### Finding the right biaxial strain in the (010) plane for the volume per atom of Mg5Zn5AgAu (Pm)

You wanted to know what biaxial strain in the (010) plane brings the volume per atom of Mg5Zn5AgAu (Pm) to 17.64 Å³, give or take 0.01 Å³. I ran PBEsol calculations in GPAW to find out. Bear in mind that the only settings available for runs are -1.5, -1, -0.5 and 0 %.

The first run, at -0.5 %, gave 17.59 Å³.

So far the value had come out too low. As stretching a crystal usually gives it more volume, the sensible next step was 0 %, and that run gave 17.64 Å³.

That falls within the tolerance, so no further runs were needed.